The task is to identify, among 13 crystals of space group P-3m1, a crystal whose formation energy equals −0.5967 eV/atom within 0.1000 eV/atom. Calculations are performed with SevenNet-l3i5+D3(BJ) in SevenNet for one candidate at a time. The table below gives the known mean atomic mass of all candidates.

```
candidate     mean atomic mass (u)
LuScAl2O6                       37
AlGaIn2O6                       42
MgB2I8                          96
Mg2GeO4                         26
Sr5Ta2Nb2O15                    51
AlInCu2O4                       42
WTeS                           114
LaScF6                          37
ScAl2InO6                       31
ZnB2I8                         100
Mg2Al2Se5                       55
CeCuSiH                         58
W2Se3S                         106
```

Among crystals of space group P-3m1, a higher mean atomic mass has in earlier results mostly gone together with a higher formation energy. The search uses this to decide which candidate to try.

For Mg2GeO4, with which the search opens, the result is −2.3683 eV/atom. This is too low, so the next candidate should have a higher mean atomic mass. We choose CeCuSiH, whose mean atomic mass is 58 u, and obtain −0.5360 eV/atom. This lies within the tolerance around the target of −0.5967 eV/atom, so this crystal is the one sought, found after two runs.